**Search over biaxial strain in its plane for a chosen electron affinity of Zr4Se3S5 (single layer)**

For Zr4Se3S5 (single layer), the biaxial strain in its plane is varied until the electron affinity reaches 5.121 eV within 0.007 eV. Each run is an r2SCAN calculation in VASP. All structures were first relaxed with PBEsol, and these relaxed structures were used here. Results are available for 0, +0.8, +1.6 and +3.2 %, and nowhere in between.

First, at 0 %: 5.255 eV. A first run at the edge of the range gave a value that was too high. Because settings remain on one side only, +1.6 % is tried next. It gives 5.186 eV.

By a linear estimate from the last two runs, the target lies at about +3.11 %. Running at +3.2 %, the nearest available setting, gives 5.120 eV. This is within the tolerance, so the search ends here.